Calculations with r2SCANh in VASP are used to identify, among 15 crystals that contain germanium, a crystal with a band gap of 4.858 eV, within 0.200 eV. Candidates are taken one at a time. Structural relaxation preceded these calculations and was performed with PBEsol.

The following table gives the known mean atomic mass of every candidate.

```
candidate        structure  mean atomic mass (u)
Si2Ge                 Imm2                    43
Mg4SiGeSn2N8            P1                    34
Si2GeO6                 C2                    25
Mg2GeSnN4               Pc                    37
Si2GeSn                 Cm                    62
MgGeN2               I-42d                    31
SiGeSn2O8             Cmmm                    39
HfGeO4             P-42_1m                    53
ZnGeAs2              I-42d                    72
HfGeO4               P-4m2                    53
Si6Ge5Sn              P31m                    54
Si6GeSn5              P31m                    70
MgGeAs2              I-42d                    62
Si2Ge                 P3m1                    43
TiPtGe        half-Heusler                   105
```

The choice was guided by a trend found in earlier results for crystals that contain germanium: where the mean atomic mass is higher, the band gap is mostly smaller.

1. The first candidate is SiGeSn2O8, with a calculated band gap of 3.091 eV.
2. This result is too low, so a crystal with a lower mean atomic mass is taken next: Si2GeO6, with 25 u. It gives 6.427 eV.
3. By a straight line through the last two points, the target corresponds to a mean atomic mass of about 32 u. MgGeN2, with 31 u, is the closest of the remaining crystals and gives 3.849 eV.

Within the set of candidates, the search produced no match. According to the results and the rule governing the search, a mean atomic mass between 25 u and 31 u would be required. No untried candidate has a value in this interval. The result closest to it was 3.849 eV, for MgGeN2.